Among 17 crystals that contain magnesium, the aim is to find one with a band gap of 3.050 eV, within 0.100 eV, calculating one candidate at a time with LDA in GPAW. The crystal structures had been relaxed beforehand with PBE. For all candidates, the known mean atomic mass is given in the following table.

| candidate | structure | mean atomic mass (u) |
|---|---|---|
| MgMn6AlGa2As3 | P-6m2 | 57 |
| MgGeSn2O6 | R3 | 43 |
| MgHfO3 | R3c | 50 |
| MgSnS2 | P4/mmm | 52 |
| Mg3Zn5O8 | Imm2 | 33 |
| Mg4Te3Se | P3m1 | 70 |
| MgS | P6_3mc | 28 |
| Na3YMgSe4 | P-43m | 55 |
| Mg2ZnCu3 | R-3m | 51 |
| MgZnSeS | P3m1 | 50 |
| MgHg2N2 | I4/mcm | 91 |
| MgTiO3 | R3c | 24 |
| MgZn5O6 | P3m1 | 37 |
| Mg3SeS2 | P-3m1 | 36 |
| MgZnCd2Te4 | Cm | 103 |
| MgMn6Ga3As3 | P-6m2 | 61 |
| MgPdPt2N3F3 | Pm | 62 |

The choice of the next candidate draws on earlier results for crystals that contain magnesium: there, a higher mean atomic mass mostly accompanies a smaller band gap.

With MgZn5O6 as the first candidate, the result is 0.912 eV. With the value too low, MgTiO3 follows, having a lower mean atomic mass of 24 u. It gives 3.368 eV. Linear estimation from the last two results gives a mean atomic mass of about 26 u. Of the remaining crystals, MgS, at 28 u, lies nearest, and it yields 3.105 eV. Here the tolerance is met, and this crystal is the one that was looked for.